We have 13 crystals that contain cadmium. We look for one with a volume per atom of 11.13 Å³, within 0.80 Å³. Each candidate is calculated separately with SevenNet-l3i5, using SevenNet. Each candidate comes with a known mean atomic mass, shown in the table.

| candidate | structure | mean atomic mass (u) |
|---|---|---|
| MgAlGa3CdO8 | R3m | 35.8 |
| CdSn2Te3 | P-3m1 | 122.1 |
| NbGaCd2O6 | P4/mmm | 48.3 |
| Al2Cd4AgIr | R3m | 100.5 |
| Zn2Cd2Te2SeS | Amm2 | 90.2 |
| MnAlCdCu | P4mm | 64.5 |
| Mg3Cd3Se2S4 | Cm | 58.0 |
| CaCdSi2O6 | C2/c | 30.5 |
| MgCdSe2 | P3m1 | 73.7 |
| Cd2SiO4 | I4/mmm | 45.3 |
| Cd5Te2Se2S | R3m | 100.7 |
| CsCdBr3 | cubic perovskite | 97.0 |
| RbCd2BO3F2 | R32 | 45.2 |

Earlier results for crystals that contain cadmium show that those with a higher mean atomic mass mostly have a larger volume per atom. We use this to choose the next candidate.

The search begins with Zn2Cd2Te2SeS, which gives 28.64 Å³.

The value exceeds the target. Next is MgAlGa3CdO8, with a lower mean atomic mass, namely 35.8 u. The calculation gives 11.14 Å³.

This crystal is the one we were looking for.